## A target ionisation energy among films that contain antimony

The task is to find which of 16 films that contain antimony has an ionisation energy of 8.28 eV, within 0.10 eV. The ionisation energy is calculated for one candidate at a time, with LDA in VASP 6.6.1. The calculations use crystal structures that had already been relaxed with another method, r2SCAN. Each candidate has already had its band gap calculated, and these earlier results are summarised below.

```
candidate,crystal structure,film,band gap (eV)
Ge2BiSbTe5(010),Cm,12.1 Å,0.6
Ga6SbAs5(10-10),P31m,18.2 Å,0.6
Al4SbAsP2(11-20),R3m,10.1 Å,0.4
NaCdSb(010),Pnma,4.7 Å,0.6
MgSb2O6(100),P4_2/mnm,7.1 Å,1.8
In3SbAsP(100),Imm2,8.7 Å,0.5
InCdSbS(11-20),R3m,11.0 Å,0.7
Al2SbP(11-20),P3m1,14.3 Å,0.7
GaIn2Sb3(010),Imm2,13.5 Å,0.2
AlGa2Sb2As(11-20),P3m1,8.5 Å,0.7
Al4GaSb5(010),Imm2,10.9 Å,0.5
Ge2Sb2Te5(010),Cm,6.0 Å,0.7
BSbO4(110),I4_1/amd,4.4 Å,1.5
Al2Ga3InSb6(010),Cm,19.7 Å,0.4
Al2Ga3Sb4As(100),Imm2,8.6 Å,0.4
Ga2SbAs(11-20),P3m1,8.3 Å,1.0
```

Earlier results for films that contain antimony show that those with a larger band gap mostly have a higher ionisation energy, and we use this to guide the choice of the next candidate.

AlGa2Sb2As(11-20) is calculated first, and its ionisation energy is 4.98 eV. Since the result is below the target, we turn to a crystal with a larger band gap, namely MgSb2O6(100) (1.8 eV). It gives 8.49 eV. That is too high, so the next candidate should have a smaller band gap: BSbO4(110), with 1.5 eV, which gives 8.31 eV. This is the crystal we were looking for, so the search ends here after three runs.